### ZrCo6SiGe5 (P6mm): setting the lattice parameter c with the pressure

At what pressure does the lattice parameter c of ZrCo6SiGe5 (P6mm) come to 7.67 Å, within 0.01 Å? Calculations with MACE-MPA-0 in MACE answer this. The available settings are limited to 0, 2.5, 5 and 10 GPa.

Starting at 0 GPa, the result is 7.71 Å.
Our current value is too high, and pressure usually shortens the lattice parameters. The search therefore moves to 2.5 GPa, which gives 7.69 Å.
The last two runs, joined by a straight line, put the target at roughly 5.0 GPa. At 5 GPa, the closest setting to that, the result is 7.66 Å.
That is within the tolerance, so the search ends here.

Here is a summary of all the runs above, kept in the order in which they were carried out.

| pressure (GPa) | c (Å) |
|---|---|
| 0 | 7.71 |
| 2.5 | 7.69 |
| 5 | 7.66 |